My question here is simple: what volume per atom brings the band gap of PbS (rock salt) to 0.49 eV, give or take 0.02 eV? To find out, I ran BLYP calculations in VASP. The settings available to me were limited to 26.086, 27.767, 29.503 and 30.082 Å³.

I started at 29.503 Å³ and got 0.81 eV.

That is too high, and one run does not tell me which way to go, so I tried 30.082 Å³ next. It gives 0.85 eV.

Wrong direction. On the other side, at 27.767 Å³, the result is 0.67 eV.

A straight line through the last two runs reaches the target at about 25.45 Å³. The nearest setting available is 26.086 Å³, and it gives 0.48 eV.

That is close enough to the target of 0.49 eV, so the search ends after four runs.